At which biaxial strain in the plane normal to [111] does the minimum direct gap of BeTe (zinc blende) hit 3.29 eV, within 0.02 eV? We find out by running PBEsol calculations in the unnamed plane-wave code. For this study, runs are limited to -2.08, -1.67, -1.25 and 0 %, with nothing in between.

The first run, at 0 %, gives 3.61 eV. Run one was already at the end of the range, and the value was too high. That leaves one direction to go, so the next run used -1.67 %. Result: 3.28 eV. The search ends here, since this is within the tolerance. Total: two runs.